At which strain along [100] under uniaxial stress does Si4GeSnN8 (Pm) reach a mean nearest-neighbour distance of 1.7677 Å, within 0.0004 Å? We answer this with PBE calculations in VASP 6.6.1. The available settings are -2.4, -1.2, 0, +1.2 and +2.4 %, and runs are limited to these.

The first run, at 0 %, gives 1.7716 Å. So far the result is too high. Given that stretching a crystal usually moves its atoms apart, −1.2 % is the natural next step, and it gives 1.7694 Å. Drawing a straight line through the last two points puts the target near −2.1 %. We run the closest available setting, −2.4 %, and get 1.7675 Å. The target of 1.7677 Å is thus met within the tolerance after three runs.